Finding a crystal with a set effective hole mass among crystals of space group C2/m

Among 11 crystals of space group C2/m, we looked for an effective hole mass of 4.2 mₑ to within 0.1 mₑ, calculating one candidate at a time with LAK in VASP 6.6.1. The crystal structures had been relaxed with r2SCAN before these calculations.

From earlier calculations we had the following values of band gap for the candidates.

```
candidate   band gap (eV)
HfTiO4                3.8
YSc4InN6              1.4
LiGaSiO4              4.6
In2CoAg3O6            1.4
TiO2                  3.4
HfCd2SnO6             2.7
ZrO2                  5.0
Ta8Ag2O21             2.8
Sc2AlN3               1.1
Al4GeO8               5.0
LaTaPb2O6             2.5
```

Among crystals of space group C2/m, a larger band gap had mostly gone with a larger effective hole mass in earlier results, and we chose candidates accordingly.

The first candidate was In2CoAg3O6, and its effective hole mass came out as 1.0 mₑ. Too low. The next candidate, HfTiO4, had a larger band gap of 3.8 eV and came out at 3.4 mₑ. Joining the last two results by a straight line gave a band gap of about 4.6 eV. We took LiGaSiO4, the nearest remaining candidate at 4.6 eV, and got 1.7 mₑ. For LiGaSiO4, the value moved away from the target, which showed that the band gap was not the only factor. We carried on with the search. Since the result was too low, we chose ZrO2, with a larger band gap (5.0 eV). Its result was 4.1 mₑ. That matched the target of 4.2 mₑ, and no further crystals were checked.